Which of 8 crystals of space group I2_12_12_1 has a band gap of 0.394 eV, within 0.030 eV? To find out, we calculate the band gap with WC in FLEUR MaX-R8.1 for one candidate after another. The atomic positions and cell shapes were taken from a prior relaxation with r2SCAN. Before the search, we already know the mean atomic mass of each candidate, as listed below.

```
candidate,mean atomic mass (u)
ZnSiAsP,49.8
CdAsP,72.8
MgSiAsP,39.6
InCuSeS,72.3
AlAgTeSe,85.4
SiGe,50.4
LiGaSeS,46.9
GaAgSeS,72.2
```

The choice is guided by what earlier results show for crystals of space group I2_12_12_1: where the mean atomic mass is higher, the band gap is mostly smaller.

The search begins with GaAgSeS, and the result is 0.636 eV. The value is too high, which points to a higher mean atomic mass. The next choice, CdAsP at 72.8 u, yields 0.399 eV. This crystal is the one the search was for. It took two runs to find it.